Which of 10 films with (110) faces that contain oxygen has an ionisation energy of 5.510 eV, within 0.100 eV? We calculate the ionisation energy for one candidate at a time, with r2SCAN+D3(BJ) in the unnamed code.

Earlier work gives us the mean nearest-neighbour distance for all candidates. The table collects them.

```
candidate	crystal structure	film	mean nearest-neighbour distance (Å)
Li2VO2F(110)	C2/m	7.9 Å	1.90
Sr2SnO4(110)	Cmce	13.0 Å	2.14
SiO2(110)	rutile	8.9 Å	1.72
ZnO(110)	P4_2/mnm	5.9 Å	1.87
ThGeO4(110)	I4_1/amd	12.8 Å	1.85
Mg2V2O7(110)	C2/m	15.1 Å	1.76
LaSO(110)	Cmce	5.4 Å	2.15
HfO2(110)	P2_1/c	3.6 Å	1.98
SnO2(110)	rutile	10.2 Å	2.01
IrO2(110)	I4_1/amd	5.5 Å	1.86
```

We draw on earlier results for films with (110) faces that contain oxygen. In these, a larger mean nearest-neighbour distance mostly means a lower ionisation energy. That steers the choice.

The search begins with SnO2(110), at an ionisation energy of 7.562 eV. This is too high. So we pick a crystal with a larger mean nearest-neighbour distance: LaSO(110), with 2.15 Å. It gives 4.154 eV. The last two results give a linear estimate: a mean nearest-neighbour distance of about 2.09 Å. We take Sr2SnO4(110), at 2.14 Å, as the nearest remaining candidate. It gives 5.466 eV. This is the crystal we are looking for, so the search ends.